## Screening films with (010) faces that contain arsenic by minimum direct gap

Question: which of 9 films with (010) faces that contain arsenic has a minimum direct gap of 0.91 eV, within 0.04 eV? The minimum direct gap is calculated one candidate at a time with LDA in VASP. The table lists the mean nearest-neighbour distance of each candidate, taken from earlier calculations.

| candidate | crystal structure | film | mean nearest-neighbour distance (Å) |
|---|---|---|---|
| GaIn2AsP2(010) | Imm2 | 6.1 Å | 2.4321 |
| CeRhAs(010) | Pnma | 4.3 Å | 2.4433 |
| AlIn2SbAs2(010) | Imm2 | 4.3 Å | 2.5389 |
| GaAl3As4(010) | Cm | 6.0 Å | 2.4177 |
| Al3GaSbAs3(010) | Cm | 4.1 Å | 2.4119 |
| GaB2AsN2(010) | Cm | 7.5 Å | 1.6679 |
| Al3Sb2As(010) | Imm2 | 12.7 Å | 2.5159 |
| Al2Ga2InAs5(010) | Imm2 | 4.0 Å | 2.4018 |
| AlIn2Sb2As(010) | Imm2 | 13.2 Å | 2.6045 |

Earlier results for films with (010) faces that contain arsenic show that those with a larger mean nearest-neighbour distance mostly have a smaller minimum direct gap. This guides the choice of the next candidate.

The first candidate is Al2Ga2InAs5(010). Its minimum direct gap comes out as 1.37 eV.

Above target. Next is AlIn2Sb2As(010), with a larger mean nearest-neighbour distance of 2.6045 Å: 0.47 eV.

A straight line through the last two results puts the target at a mean nearest-neighbour distance of about 2.5054 Å. Nearest remaining: Al3Sb2As(010) (2.5159 Å), which gives 0.98 eV.

Linear estimate: target near mean nearest-neighbour distance 2.5281 Å. AlIn2SbAs2(010), at 2.5389 Å, is closest among those left and gives 0.95 eV.

The result is close enough to 0.91 eV, and the search ends with this crystal.